## Sn (diamond): finding the share of Sn replaced by Si that gives the wanted mean nearest-neighbour distance

For Sn (diamond), which share of Sn replaced by Si gives a mean nearest-neighbour distance of 2.82 Å? A result within 0.02 Å counts. We find out with PBEsol in VASP. Keep the available settings in mind. They are 0, 37.5, 50, 87.5 and 100 %, and nothing in between.

First run: at 50 %, we get 2.60 Å. The result is too low. To see which way to go, we need a second run. At 37.5 % we get 2.64 Å. Good direction, but we need more. At 0 % the result is 2.83 Å. That falls within the tolerance. We are done after three runs.